Target: density equal to 5.202 g/cm³ within 0.100 g/cm³, among 13 crystals of space group P3m1 that contain iodine. Method PBE+D3(BJ), code GPAW, one candidate per run.

The table lists the candidates and their mean atomic mass, which is known in advance.

```
candidate  mean atomic mass (u)
CaPb2I6                     135
TiPI                         69
CdPb2I6                     143
NaSbI2Cl2                    78
CdPbI4                      138
HfPI                        112
ZnCdAsI                      95
IrAsI                       131
HgPbI4                      153
NbAsI                        98
ZrPI                         83
HfAsI                       127
Zn4P2IBr                     66
```

Among crystals of space group P3m1 that contain iodine, a higher mean atomic mass has mostly gone with a higher density in earlier results, so the search uses that.

The calculated density of IrAsI, the first candidate, is 9.778 g/cm³. Since the value is too high, a lower mean atomic mass is needed. Zn4P2IBr, with 66 u, gives 4.534 g/cm³. Linear estimate from the last two points: mean atomic mass about 74 u. Nearest candidate left: NaSbI2Cl2 at 78 u. Result: 4.232 g/cm³. NaSbI2Cl2 breaks the expected trend, which shows that mean atomic mass does not account for everything. Since the value is too low, a higher mean atomic mass is needed. NbAsI, with 98 u, gives 7.082 g/cm³. Fitting a line through the last two results gives a mean atomic mass of roughly 85 u. Of the remaining crystals, ZrPI comes closest with 83 u, and gives 5.252 g/cm³. That is close enough to 5.202 g/cm³ to be within the tolerance, so this crystal is the one sought.